Using PET-MAD-S 1.6+D3(BJ) in UPET, we search for the pressure at which the lattice parameter a of H11C19 (P2_1/c) equals 11.5256 Å to within 0.0300 Å. The only settings at which we can run the calculation are 0, 0.5, 1 and 2 GPa.

At 0 GPa, the first calculation gives a value of 11.7467 Å. To correct a value that is too high, we use the fact that pressure usually shortens the lattice parameters. It points to 0.5 GPa as the next setting, for which we find 11.5221 Å. The result therefore lies close enough to the target of 11.5256 Å, and we stop after two runs. To reach exactly 11.5256 Å, interpolation between the runs indicates a setting of about 0.492 GPa.